The question here is which biaxial strain in the (100) plane brings the volume per atom of V2H (I4_1/amd) to 9.607 Å³, within 0.020 Å³. We answer it with PET-MAD-S 1.6 calculations in UPET. The possible settings are -2, -1, 0, +1 and +2 %. Runs at other values are not an option.

We start at -1 % and get 9.419 Å³. The value so far is too low. Since stretching a crystal usually gives it more volume, the next setting to try is 0 %, which gives 9.540 Å³. The linear estimate from the last two runs is about +0.6 %. The nearest setting to that is +1 %, and the run there gives 9.655 Å³. Neither 0 % nor +1 % works. These neighbouring settings give results on either side of the target of 9.607 Å³, but both fall outside the tolerance. The best we can do is +1 %, which gives 9.655 Å³, while a straight line between the two results crosses the target at about +0.6 %.